## Target work function among films that contain germanium

The aim is to find, among 10 films that contain germanium, one with a work function of 4.8 eV (tolerance 0.1 eV). Candidates are calculated one by one using PBE in VASP. The table below lists the mean nearest-neighbour distance of each candidate, taken from earlier calculations.

| candidate | crystal structure | film | mean nearest-neighbour distance (Å) |
|---|---|---|---|
| LaCo2Ge2(101) | I4/mmm | 11.4 Å | 2.44 |
| LaMn2Ge2(101) | I4/mmm | 7.6 Å | 2.55 |
| W2Si3Ge(001) | Imma | 8.0 Å | 2.56 |
| Zr2Pt2SiGe(11-20) | R3m | 6.5 Å | 2.57 |
| Cu2GeSe3(010) | Imm2 | 17.8 Å | 2.39 |
| PdGe(100) | Pnma | 11.7 Å | 2.52 |
| WSiGe(001) | – | 8 Å, Ge at the surface | 2.64 |
| NiPdSiGe(100) | Pmn2_1 | 7.0 Å | 2.34 |
| Mg4SiGe(11-20) | R-3m | 6.8 Å | 2.73 |
| ScAuGe(100) | P4/nmm | 4.8 Å | 2.70 |

Among films that contain germanium, a larger mean nearest-neighbour distance has mostly gone with a smaller work function in earlier results. The search used this as a guide. Starting with Mg4SiGe(11-20), the calculated work function is 4.1 eV. The value is below the target, so Cu2GeSe3(010) is chosen for its smaller mean nearest-neighbour distance of 2.39 Å. Its result is 4.8 eV. This crystal is therefore the one sought, and the search ends here.